### Target minimum direct gap for YAlGa2N4 (Pm): search over strain along [100] under uniaxial stress

We search for the strain along [100] under uniaxial stress that brings the minimum direct gap of YAlGa2N4 (Pm) to 3.09 eV, allowing 0.01 eV, using HSE06@PBE in GPAW. All crystals entered the calculations in structures previously relaxed with PBEsol. Calculations can be done at -1.6, -0.8, 0, +0.8 and +1.6 % only, which sets the resolution of the answer.

Starting from 0 %, the calculation returns 3.04 eV. This is too low, and one run does not show which way to go. A second run at −1.6 % gives 2.92 eV. The straight line through the last two results meets the target at roughly +0.67 %. Running at the nearest setting, +0.8 %, gives 3.10 eV. The result is close enough to 3.09 eV, and no further runs are needed.